## Tuning the elastic constant C11 of GaAs (zinc blende) by pressure

This study addressed the pressure required for an elastic constant C11 of 119 GPa in GaAs (zinc blende), within 1 GPa. The elastic constant C11 was calculated with PBEsol using VASP. Only the settings 0, 2, 4 and 6 GPa were available for the calculations.

A first calculation was performed at 0 GPa and yielded 110 GPa.

With the first result too low at an end of the available range, all remaining candidates lay on a single side. 4 GPa was tried next and gave 127 GPa.

A linear estimate from the last two runs placed the target near 2.1 GPa. The run at 2 GPa, the closest available setting, yielded 119 GPa.

The target of 119 GPa was thus met within the tolerance, and no further runs were made.